r2SCAN calculations in VASP 6.6.1 are used to find the strain along [100] under uniaxial stress at which the uniaxial stress of Ba2SrTi3O9 (Pmm2) equals 2.4 GPa to within 0.2 GPa. Runs are available at -1, -0.5, +0.5 and +1 % and at no other settings.

At +0.5 %, the starting point, the calculation yields 1.2 GPa. The value obtained so far is too low. Since more stretching needs more tensile stress, the next run uses +1 %, which gives 2.4 GPa. The result is close enough to the target of 2.4 GPa, and no further runs are needed.